Target volume per atom of GeBr4 (P-43m): search over the biaxial strain in the (001) plane

At which biaxial strain in the (001) plane does GeBr4 (P-43m) reach a volume per atom of 37.89 Å³, within 0.10 Å³? This is answered with r2SCAN+D3(BJ) calculations in GPAW. Only the settings 0, +1.5, +3 and +4.5 % are available for calculation.

At +1.5 %, the first run yields 36.86 Å³.

The search has so far given a value that is too low. We used the fact that stretching a crystal usually gives it more volume to choose the next setting. That setting is +3 %. The result is 37.82 Å³.

This result matches the target of 37.89 Å³ within the tolerance. The search ends here, after two runs.